For HfGe2Sn (R3m), the aim is a lattice parameter c of 21.405 Å, within 0.004 Å. The share of Ge replaced by As is varied, and each setting is calculated with r2SCAN in the unnamed code. Calculations are available only at 0, 7.14, 12.5 and 25 %.

The search begins at 25 %, which yields 21.545 Å. The first run used an extreme setting, and its value was too high. Only settings on one side therefore remain. The next run uses 7.14 %. It gives 21.407 Å. This result is within the tolerance. No further run is needed.